For ZrTaPb2O6 (P4/mmm), runs with WC in SIESTA 5.4.2 search for the biaxial strain in the (001) plane that brings the mean nearest-neighbour distance to 2.1764 Å, within 0.0010 Å. Runs are possible only at -2.25, -1.5, -0.75 and 0 %.

Starting at 0 % yields 2.1913 Å. The value so far is too high. Since stretching a crystal usually moves its atoms apart, the next run moves to -1.5 %, which gives 2.1764 Å. This falls within the tolerance, so the search for 2.1764 Å ends with two runs.